Which of 9 crystals of space group I4mm has a volume per atom of 16.0 Å³, within 0.2 Å³? Volume per atom is calculated for one candidate at a time with PBEsol in Quantum ESPRESSO. Each candidate is listed with its known mean atomic mass.

| candidate | mean atomic mass (u) |
|---|---|
| AlCuPtRu2 | 98 |
| NbW2Si3Ge3 | 85 |
| TiNbMo | 79 |
| HfTiVN3 | 53 |
| HfTiNbC3 | 59 |
| Hf2TiSnPb4O12 | 77 |
| TaWMo | 154 |
| YScAlN3 | 34 |
| ZrTiGe2O6 | 38 |

Trend used for selection, valid for crystals of space group I4mm: a higher mean atomic mass usually goes with a larger volume per atom, according to earlier results.

For YScAlN3, the first candidate, the calculation gives 11.7 Å³.

Below target. A candidate with a higher mean atomic mass is taken: AlCuPtRu2, mean atomic mass = 98 u, giving 13.2 Å³.

Since the value is below the target, TaWMo is chosen for its higher mean atomic mass (154 u). Result: 16.1 Å³.

The result matches 16.0 Å³, so this crystal is the one sought. The search ends after three runs.